The search covers 12 crystals of space group Cm. Target: a minimum optical phonon frequency of 120.00 cm⁻¹, within 4.00 cm⁻¹. Each candidate is calculated in turn, with PET-MAD-S 1.6 in UPET.

The table lists the bulk modulus for each candidate. The values come from earlier calculations.

| candidate | bulk modulus (GPa) |
|---|---|
| TaNbBiAs | 134.23 |
| Al3In3As5P | 63.48 |
| Hf3NbC2N2 | 224.31 |
| NbMoAs4 | 119.39 |
| Al2Ga5InP8 | 77.83 |
| Mg10Al3Tl | 45.92 |
| Ta2Nb3N5 | 280.07 |
| ScAlIn4N6 | 144.82 |
| Al3B5As4N4 | 73.78 |
| TaVCN | 271.34 |
| GeSnTeS | 23.56 |
| Ga2InAsN2 | 118.26 |

Among crystals of space group Cm, a higher bulk modulus mostly goes with a higher minimum optical phonon frequency. Earlier results show this. The choice of candidate follows it.

First up: Al3In3As5P, with a calculated minimum optical phonon frequency of 48.19 cm⁻¹. The result is too low. Next is ScAlIn4N6, with a higher bulk modulus (144.82 GPa). It gives 90.21 cm⁻¹. By a linear estimate, the target lies near a bulk modulus of 202.49 GPa. The next candidate is Hf3NbC2N2 (224.31 GPa), the closest left. It gives 117.97 cm⁻¹. This crystal meets the target of 120.00 cm⁻¹. The search stops.